We look among 12 crystals of four elements for one whose volume per atom is 20.592 Å³, to within 0.800 Å³. Each candidate is calculated separately with r2SCAN in VASP.

The mean atomic mass is known for all candidates. Here it is:

| candidate | mean atomic mass (u) |
|---|---|
| Zn2HgSeS2 (P3m1) | 79.07 |
| Ca3Hf3Sn2C2 (P-4m2) | 91.71 |
| CuSi2SnO6 (C2/c) | 33.44 |
| ZrTiVN3 (P3m1) | 38.68 |
| Al2CuAuS4 (I-4) | 55.34 |
| SrZrPI (R3m) | 84.18 |
| ZnBeTeS (R3m) | 58.51 |
| GaAg2BiS4 (I-42m) | 77.84 |
| KLiMgTe2 (I-4m2) | 65.11 |
| BiSbTe2Se (Cm) | 132.98 |
| AlGa4In3P8 (Pm) | 56.13 |
| AlGaIn2Sb4 (Pm) | 101.67 |

Earlier results on crystals of four elements link the two properties. Where the mean atomic mass is higher, the volume per atom is mostly larger as well, and this guides which candidate to try.

The first crystal calculated is Al2CuAuS4. Result: 19.502 Å³. Since that is too low, we pick a crystal with a higher mean atomic mass, namely ZnBeTeS at 58.51 u. It gives 21.376 Å³. That fits, so the search stops with this crystal after two runs.